## Finding the strain along [010] under uniaxial stress that gives TaNbN2 (Pmma) a chosen transverse strain

At what strain along [010] under uniaxial stress does the transverse strain of TaNbN2 (Pmma) come to 0.126 %, within 0.030 %? I answered this with PET-OMat-S calculations in UPET. In practice, runs were possible at the following settings and no others: -1, -0.5, +0.5 and +1 %.

Starting at −1 % gives a value of 0.285 %. It is known that a crystal that is stretched in one direction usually shrinks across it. As the result up to this point was too high, this pointed towards −0.5 %, which gave 0.144 %. Since this is within the tolerance, the search stopped at this point, having taken two runs.